For YB2 (P6/mmm), the pressure giving an entropy at 298 K of 14.54 J/(K·mol of atoms), with a tolerance of 0.06 J/(K·mol of atoms), was searched for. The calculations were carried out at the PBEsol level using VASP 6.6.1. Runs are available at 0, 4, 8 and 12 GPa only.

A first calculation was made at 0 GPa, yielding 15.39 J/(K·mol of atoms). A value above the target was obtained in the first run, which used a setting at one end of the range. The search is therefore continued on the one remaining side, with 4 GPa. The result is 14.93 J/(K·mol of atoms). A straight line through the last two runs reaches the target at about 7.4 GPa. The nearest available setting, 8 GPa, was used next and gave 14.53 J/(K·mol of atoms). The target of 14.54 J/(K·mol of atoms) is thus met within the tolerance, and the search is ended after three runs.